## A search among crystals that contain molybdenum for a given minimum direct gap

The goal is a minimum direct gap of 1.36 eV, within 0.02 eV. We test 15 crystals that contain molybdenum one by one, using LDA in GPAW 26.7.0. All geometries had been optimized with PBE+D3(BJ) before this work. For each candidate, the known mean atomic mass is given below.

| candidate | structure | mean atomic mass (u) |
|---|---|---|
| WMo2S6 | P3m1 | 63.1 |
| Mo4Se5S3 | Pm | 72.9 |
| Mo2SeS3 | Pmn2_1 | 61.2 |
| Mo2TeSeS2 | Cm | 77.1 |
| MoS2 | R3m | 53.4 |
| Mo2Se3S | Cm | 76.8 |
| Mo3Te2Se3S | Cm | 90.2 |
| Mo4Se7S | P3m1 | 80.7 |
| MoSeS | Cm | 69.0 |
| WMoSeS3 | Pm | 75.8 |
| Mo2Te2SeS | P3m1 | 93.0 |
| Mo4TeSeS6 | Pm | 65.2 |
| Mo2Se3S | P-6m2 | 76.8 |
| Mo4SeS7 | Cm | 57.3 |
| W2MoSe3S3 | Cm | 88.5 |

In earlier results for crystals that contain molybdenum, a smaller minimum direct gap mostly comes with a higher mean atomic mass. Candidates are chosen with this in mind.

The search begins with MoSeS, which gives 1.12 eV. Below the target, the search moves to a lower mean atomic mass and takes Mo4SeS7 (57.3 u). This gives 1.37 eV. Mo4SeS7 yields 1.37 eV, which meets the target. The search ends here.